### Searching crystals of two elements for a target transverse speed of sound

Which of 8 crystals of two elements has a transverse speed of sound of 2.353 km/s, within 0.090 km/s? The transverse speed of sound is calculated with PBEsol in Quantum ESPRESSO 7.5, one candidate at a time. Values of the mean nearest-neighbour distance for all candidates come from earlier calculations and are shown here.

| candidate | mean nearest-neighbour distance (Å) |
|---|---|
| LaAg (CsCl type) | 3.25 |
| SiGe (P-6m2) | 2.38 |
| Ca2Si (antifluorite) | 3.07 |
| AgIr3 (Cu3Au type) | 2.74 |
| WSe3 (ReO3 type) | 2.44 |
| PdSb (NiAs type) | 2.74 |
| Au3Rh (Cu3Au type) | 2.83 |
| Au3Pb (Cu3Au type) | 3.02 |

Since earlier results for crystals of two elements show that those with a larger mean nearest-neighbour distance mostly have a lower transverse speed of sound, the mean nearest-neighbour distance of each candidate offered a guide to where its transverse speed of sound would lie.

LaAg is calculated first. Its transverse speed of sound is 1.347 km/s. The result is too low. Turning to a smaller mean nearest-neighbour distance, the next candidate is Au3Pb (3.02 Å), which gives 0.599 km/s. Against the rule of thumb, Au3Pb took the result further from the target. The mean nearest-neighbour distance is therefore not all that matters, and the search proceeds. With the value too low, a candidate with a smaller mean nearest-neighbour distance follows. WSe3, whose mean nearest-neighbour distance is 2.44 Å, gives 2.301 km/s. This is the crystal sought, since its result meets the target of 2.353 km/s.